Runs with PBEsol in Quantum ESPRESSO were used to locate the share of Ti replaced by Ge at which the formation energy of TiO2 (P6_222) equals -1.62 eV/atom to within 0.07 eV/atom. Runs are restricted to the following settings: 0, 33.3, 66.7 and 100 %.

A first calculation at 33.3 % returns -2.57 eV/atom. Too low, and one result says nothing about the direction. The next run, at 66.7 %, gives -2.08 eV/atom.

A straight line through the last two runs reaches the target at about 98 %. The nearest available setting is 100 %, which gives -1.58 eV/atom. That meets the target within the tolerance, and the search ends there.